For GeSnO4 (Cmmm), the strain along [010] under uniaxial stress is sought that gives a minimum optical phonon frequency of 175 cm⁻¹ to within 1 cm⁻¹. Each setting is evaluated with rigid-ion Morse in LAMMPS 22 Jul 2025. Calculations are available only at -1.5, -0.75, 0, +0.75 and +1.5 %, so the question can be answered only for these settings.

The first run, at 0 %, gives 166 cm⁻¹. Because the value falls short of the target and one run gives no direction, the next calculation is made at +1.5 %, with the result 158 cm⁻¹.

According to a linear estimate from the last two runs, the target lies at about −1.69 %. A run at the nearest available setting, −1.5 %, gives 175 cm⁻¹. The result is close enough to the target value of 175 cm⁻¹, so the search ends after three runs.